Finding a crystal with a given ionisation energy among films with (10-10) faces that contain tellurium

Aim of this series: pick out, from 8 films with (10-10) faces that contain tellurium, a crystal with an ionisation energy of 5.67 eV within 0.04 eV, calculating one candidate at a time with PBE in the unnamed code. Values of band gap from earlier calculations, one per candidate:

```
candidate             crystal structure    film  band gap (eV)
Mg6Te2SeS3(10-10)                  P31m   6.4 Å          2.652
HgTe(10-10)                      P3_221  17.8 Å          0.800
Cd6TeSe2S3(10-10)                  P31m   6.5 Å          1.771
CdPbTe2(10-10)                     R-3m   6.5 Å          0.639
SnPb2Te2Se(10-10)                 P-3m1   7.8 Å          0.693
Zn3Cd3TeSe3S2(10-10)               P31m  18.9 Å          1.288
CdTe(10-10)                    wurtzite  12.1 Å          1.202
MgTe(10-10)                   NiAs type  11.0 Å          1.403
```

Guide for the choice: in earlier results for films with (10-10) faces that contain tellurium, those with a larger band gap mostly also had a higher ionisation energy.

1. Run 1 was on Mg6Te2SeS3(10-10). The ionisation energy came to 5.86 eV.
2. Too high, so a crystal with a smaller band gap was taken next: Cd6TeSe2S3(10-10) (band gap 1.771 eV). It gave 5.79 eV.
3. The last result was above the target. Next was MgTe(10-10), chosen for its smaller band gap of 1.403 eV, and it gave 5.67 eV.

That matched the target of 5.67 eV within the tolerance, and the search among crystals stopped here.